Calculations with vdW-DF-C09 in SIESTA were used to find the biaxial strain in the (001) plane at which the minimum direct gap of GeSnN2 (Ima2) came to 1.362 eV, to within 0.005 eV. Runs were available for -2.25, -1.5, -0.75 and 0 %, and only for these.

Starting at 0 %, the calculation returned 1.465 eV.
Next came -0.75 %, which gave 1.431 eV. It was chosen because the first run, made at an extreme setting, had given a value that was too high, leaving settings on one side only.
A straight line through the last two runs reached the target at about -2.27 %. The nearest available setting was -2.25 %, which gave 1.363 eV.
Since this met the target within the tolerance, the search was complete after three runs.